The question here is at which biaxial strain in the (10-10) plane the strain normal to the plane of ScGaIn2O6 (R3) reaches −1.2 %, within 0.3 %, and calculations with SevenNet-l3i5 in SevenNet 0.13.0 are used to answer it. The search is confined to the settings -3, -1.5, +1.5 and +3 %, since these are the only ones at which a run can be made.

Starting at +3 %, one obtains −2.6 %. It is known that a crystal that is stretched in a plane usually gets thinner across it. With the current value too low, this fixes the side on which the search must continue, and the run with −1.5 % returned 1.4 %.

A straight line through the last two runs reaches the target at about +1.4 %. The nearest available setting is +1.5 %, which gives −1.4 %. With this value inside the tolerance, the search comes to an end.